# Searching crystals of four elements for a desired Young's modulus

We searched 15 crystals of four elements for a Young's modulus of 174.89 GPa (within 6.00 GPa). The Young's modulus of each candidate was computed in turn with SevenNet-l3i5 in SevenNet 0.13.0. Each candidate's mean nearest-neighbour distance is already available from earlier calculations, and we list these values here.

| candidate | structure | mean nearest-neighbour distance (Å) |
|---|---|---|
| Sr2NbPO6 | P4/mmm | 2.085 |
| Nd2Ti2SeO5 | P4/mmm | 2.186 |
| Rb3K3Au2O2 | P-4m2 | 2.944 |
| PdPt3Si2Ge2 | Pm | 2.497 |
| Ta2NbAs2P | Pm | 2.556 |
| Al5Sb2As2P | Imm2 | 2.497 |
| HfTiSbP | P-6m2 | 2.604 |
| InCuAgPt | Pmmm | 2.806 |
| Al3NiPtRu | P4mm | 2.559 |
| Al2Ga3InN6 | P31m | 1.948 |
| Lu2GaInO6 | R3 | 2.086 |
| PdPt2RuSi4 | Pm | 2.434 |
| SrCaSn2O6 | Fm-3m | 2.214 |
| Sr2TiPbO6 | P4mm | 2.111 |
| Ba2HfVO6 | P4/mmm | 2.178 |

Earlier results for crystals of four elements show that those with a larger mean nearest-neighbour distance mostly have a lower Young's modulus, and we use this to guide the choice among them. For InCuAgPt, the first candidate, we obtain 75.95 GPa. Since the value is too low, the next candidate should have a smaller mean nearest-neighbour distance. We chose PdPt2RuSi4, with 2.434 Å, and found 109.41 GPa. The result falls short of the target, which points to a smaller mean nearest-neighbour distance. We therefore take Sr2TiPbO6 (2.111 Å) and obtain 75.25 GPa. The rule of thumb fails for Sr2TiPbO6, whose result moved away from the target. The mean nearest-neighbour distance is clearly not all that counts, but we keep going. To bring the result up, we pick a crystal with a smaller mean nearest-neighbour distance, namely Al2Ga3InN6 (1.948 Å), and obtain 227.45 GPa. Drawing a straight line through the last two points, we expect the target at a mean nearest-neighbour distance of roughly 2.004 Å. Sr2NbPO6, at 2.085 Å, is the nearest of those remaining and gives 192.83 GPa. The value lies above the target, so we move to Lu2GaInO6, whose larger mean nearest-neighbour distance of 2.086 Å should help. It gives 172.77 GPa. This is close enough to 174.89 GPa to satisfy the tolerance, and we take this crystal as the result.